Among 12 films that contain zinc, one with an electron affinity of 4.317 eV is sought. The tolerance is 0.050 eV. Calculations run one by one with VASP and PBEsol.

The band gap of every candidate is known from earlier calculations. It is listed below.

| candidate | crystal structure | film | band gap (eV) |
|---|---|---|---|
| Zn5Se4S(100) | I-4m2 | 7.9 Å | 1.95 |
| ZnCl2(110) | I-42d | 5.8 Å | 4.31 |
| ZnSb2O6(001) | P4_2/mnm | 9.3 Å | 0.83 |
| Zn2HgSe3(100) | Imm2 | 8.2 Å | 1.29 |
| ZnCdTe2(110) | I-42d | 4.5 Å | 2.15 |
| ZnO(10-10) | wurtzite | 5.6 Å | 1.28 |
| Mg2ZnHg2Te5(010) | Cm | 9.0 Å | 1.43 |
| ZnAsS(010) | Pnma | 7.4 Å | 0.30 |
| MgZn2Cd2Te5(010) | Imm2 | 4.5 Å | 2.07 |
| ZnHg4Te5(11-20) | R3m | 4.5 Å | 1.45 |
| Mg2ZnS3(11-20) | P-3m1 | 7.3 Å | 1.60 |
| Zn5Si5Te2C5S3(11-20) | – | 8 Å, Te at the surface | 0.62 |

For films that contain zinc, the band gap and the electron affinity tend to move in opposite directions. A larger band gap usually means a smaller electron affinity. The search uses this pattern.

The first candidate is Mg2ZnHg2Te5(010). Its electron affinity comes out as 3.921 eV.

The target is higher. Hence ZnSb2O6(001) is tried, whose band gap is smaller at 0.83 eV. Its value is 6.511 eV.

The linear estimate from the last two results is a band gap of roughly 1.34 eV. Zn2HgSe3(100), with 1.29 eV, is the closest of those left, and its result is 4.286 eV.

This is the crystal sought. The search stops after three runs.